Among 15 crystals of two elements, a crystal with a mean nearest-neighbour distance of 1.272 Å is sought, with a tolerance of 0.050 Å. Each candidate is calculated in turn, using r2SCAN+D3(BJ) in VASP.

For all candidates, the mean atomic mass is known in advance. It is listed in the following table.

<table>
<tr><th>candidate</th><th>mean atomic mass (u)</th></tr>
<tr><td>SiC (P6_3/mmc)</td><td>20.0</td></tr>
<tr><td>SnS2 (R-3m)</td><td>60.9</td></tr>
<tr><td>AsF5 (P6_3/mmc)</td><td>28.3</td></tr>
<tr><td>InS (R3m)</td><td>73.4</td></tr>
<tr><td>HfS2 (P6_3mc)</td><td>80.9</td></tr>
<tr><td>TaSe2 (R3m)</td><td>113.0</td></tr>
<tr><td>AlN (wurtzite)</td><td>20.5</td></tr>
<tr><td>SiP (R-3m)</td><td>29.5</td></tr>
<tr><td>GaSb (I-4m2)</td><td>95.7</td></tr>
<tr><td>HCl (Cmc2_1)</td><td>18.2</td></tr>
<tr><td>LaN (rock salt)</td><td>76.5</td></tr>
<tr><td>BiBr3 (P2_1/c)</td><td>112.2</td></tr>
<tr><td>ScCl3 (R-3)</td><td>37.8</td></tr>
<tr><td>CuSe (zinc blende)</td><td>71.3</td></tr>
<tr><td>PdTe2 (CdI2 type)</td><td>120.5</td></tr>
</table>

Earlier results for crystals of two elements show that those with a higher mean atomic mass mostly have a larger mean nearest-neighbour distance. This guides the choice of candidates.

The first calculation is for BiBr3. It yields a mean nearest-neighbour distance of 2.875 Å. The result is above the target. The next candidate, HCl, has a lower mean atomic mass of 18.2 u and gives 1.301 Å. This value is within the tolerance. The search thus ends after two runs with this crystal.